Task for Al3InAs4 (P-43m): tune the strain along [001] under uniaxial stress until the band gap hits 1.05 eV, within 0.01 eV. All runs use PBE in VASP 6.6.1. The setup allows runs at 0, +0.75, +1.5 and +2.25 % and at no other settings.

First run at 0 %: 1.15 eV. The value from the first run, at an end of the range, is too high. The search therefore continues on the remaining side with +1.5 %, and the result is 1.08 eV. We fit a straight line to the last two runs, which hits the target near +2.14 %. The run at +2.25 %, closest to that, gives 1.04 eV. This is within the tolerance, so the search stops here.